The question was which number of layers gave WSeS (P6_3mc) a band gap of 1.848 eV, within 0.090 eV. It was answered with calculations using LDA in VASP 6.6.1. Calculations could be carried out only at 1, 2, 3 and 4 layers.

Starting at 4 layers, the calculated value was 0.000 eV. The first run sat at one end of the range of settings and fell short of the target. With settings left on one side only, 2 layers was chosen next. It gave 1.050 eV. The previous step moved in the right direction without reaching the target, so the search continued at 1 layer, which gave 1.819 eV. This value was accepted as within the tolerance, which ended the search.